We want to find the share of Pt replaced by Ir at which Ni3Pd2Pt3Si4 (Pm) has a density of states near the Fermi level of 0.200 states/eV per atom, give or take 0.010 states/eV per atom. To find it, we run r2SCAN in the unnamed plane-wave code. One thing to keep in mind: the structures were relaxed beforehand with a different method, PBE. The set of possible runs is limited to 0, 33.3, 66.7 and 100 %.

We start at 100 % and get 0.422 states/eV per atom. So the opening run was at the edge of the range, and it gave too high a value. There is no room to go further out, which means every remaining candidate is on one side. We take 33.3 % next and get 0.276 states/eV per atom. That step went the right way, but not far enough, so we go further, to 0 %. It gives 0.194 states/eV per atom. This is close enough to the target of 0.200 states/eV per atom, and we can stop. If we interpolate between the runs, exactly 0.200 states/eV per atom would come at about 2.4 %.